We want to know the biaxial strain in the (010) plane for which the mean nearest-neighbour distance of Ta2O5 (Cmmm) comes to 1.9565 Å within 0.0020 Å. Calculations with PBEsol, carried out in VASP 6.6.1, will tell us. The set of possible settings is fixed: runs can be made at -1.2, 0, +1.2 and +2.4 %, but not at any other value.

The first calculation, at -1.2 %, yields 1.9262 Å. Since the value is too low and stretching a crystal usually moves its atoms apart, there is no need to test settings on the other side. The next run, at +1.2 %, produces 1.9466 Å.

If we draw a straight line through the two most recent results, it meets the target near +2.4 %. We therefore run at +2.4 %, the closest setting we can use, and get 1.9574 Å. This meets the target of 1.9565 Å within the tolerance, and the search is complete.